Our candidates are 11 crystals of three elements. The goal is a minimum direct gap of 5.408 eV, within 0.200 eV. Each calculation uses mBEEF in VASP and covers one crystal. The crystal structures were relaxed beforehand with a different method, HSE06.

For each candidate we already know the mean atomic mass. The table lists it.

| candidate | mean atomic mass (u) |
|---|---|
| ScCuS2 (R-3m) | 43.2 |
| NbBiO4 (I4_1/a) | 61.0 |
| GaCuS2 (R-3m) | 49.3 |
| AgSbS (Pnma) | 87.2 |
| Pb3TeSe2 (P2/m) | 151.2 |
| Mg2PN3 (Cmc2_1) | 20.3 |
| GaAlAs2 (I-42d) | 61.6 |
| Cu2SiS3 (Cmc2_1) | 41.9 |
| LuNbO4 (I4_1/a) | 55.3 |
| ScNbO4 (I4_1/a) | 33.6 |
| Sr3SiO (Pnma) | 61.4 |

Earlier results give us a rule of thumb for crystals of three elements. When the mean atomic mass is higher, the minimum direct gap is mostly smaller. This guides which candidate we try.

The first candidate is Sr3SiO. Its minimum direct gap comes out as 0.788 eV. This is too low, so we go to a crystal with a lower mean atomic mass. That is Mg2PN3, with 20.3 u. Its result is 5.335 eV. So the search ends here, after two runs. This is the crystal we wanted.